At what strain along [11-20] under uniaxial stress does Ga3InTeSe3 (P3m1) get a density of 5.149 g/cm³, within 0.004 g/cm³? Calculations with r2SCAN+D4 in the unnamed plane-wave code answer that. Keep in mind that calculations could only be done for 0, +1, +2 and +3 %.

At 0 %, the first calculation comes out at 5.229 g/cm³. The value so far is too high. Since stretching a crystal usually lowers its density, the next setting to try is +1 %, which gave 5.201 g/cm³.

A straight line through the last two runs reaches the target at about +2.9 %. The nearest available setting is +3 %, which gives 5.148 g/cm³. That is within tolerance of the target, so the search stops here.